## Picking a candidate from crystals that contain magnesium with a given formation energy

We have 12 crystals that contain magnesium and want the one whose formation energy is −1.51 eV/atom, give or take 0.05 eV/atom. Each candidate is calculated separately with PBE+D3(BJ) in CP2K.

For each candidate, the volume per atom is known from earlier work. The table lists them.

```json
[
  {"candidate": "MgAg2GeS4 (I-4)", "volume per atom (Å³)": 22.24},
  {"candidate": "NaMgHBr2 (P2/m)", "volume per atom (Å³)": 20.88},
  {"candidate": "MgHgS2 (P-4m2)", "volume per atom (Å³)": 24.35},
  {"candidate": "CaMg2Bi2 (P-3m1)", "volume per atom (Å³)": 29.61},
  {"candidate": "NaMgAs (P4/nmm)", "volume per atom (Å³)": 22.39},
  {"candidate": "MgSnO2 (P2_1/m)", "volume per atom (Å³)": 16.41},
  {"candidate": "MgS2 (R-3m)", "volume per atom (Å³)": 20.62},
  {"candidate": "MgSiN2 (R-3m)", "volume per atom (Å³)": 8.42},
  {"candidate": "Mg4SO3 (Pm-3m)", "volume per atom (Å³)": 11.80},
  {"candidate": "Mg3SbAs (C2/m)", "volume per atom (Å³)": 23.60},
  {"candidate": "MgZn2Cd2Te5 (R3m)", "volume per atom (Å³)": 31.97},
  {"candidate": "MgZn2Cd2S5 (R3m)", "volume per atom (Å³)": 22.43}
]
```

Among crystals that contain magnesium, a larger volume per atom has mostly gone together with a higher formation energy in earlier results, and we can use that to pick candidates.

The first candidate is MgZn2Cd2S5, and its formation energy comes out at −0.92 eV/atom. To bring the value down, the next candidate needs a smaller volume per atom. That is MgSnO2, with 16.41 Å³, which gives −1.73 eV/atom. A straight line through the last two results puts the target at a volume per atom of about 18.05 Å³. Of the remaining candidates, MgS2 comes nearest (20.62 Å³), and it gives −0.94 eV/atom. Here is where things stand after three runs: no match. The rule we searched by, together with what the runs gave, puts the volume per atom of the wanted crystal somewhere from 16.41 Å³ to 20.62 Å³. None of the remaining untried candidates sits in that range. Of everything computed, MgSnO2 came nearest, with −1.73 eV/atom.